**The share of La replaced by Lu that gives LaAlO3 (cubic perovskite) a chosen effective electron mass**

Task: find the share of La replaced by Lu at which the effective electron mass of LaAlO3 (cubic perovskite) reaches 0.51 mₑ, within 0.01 mₑ. Calculations with AM05 in VASP answer this. These calculations used structures already relaxed with HSE06. The available settings are 0, 25, 50, 75 and 100 %, and nothing in between can be run.

A first calculation at 100 % returns 0.44 mₑ.

Run one took an extreme setting and fell short. Settings on one side are all that is left. Trying 75 % gives 0.47 mₑ.

The last two results, joined by a straight line, point to about 42 %. At 50 %, the closest setting, the value is 0.49 mₑ.

By a linear estimate, the target lies near 25 %. The next run uses the nearest setting, 25 %, and returns 0.51 mₑ.

That is within the tolerance of the target, so the search ends.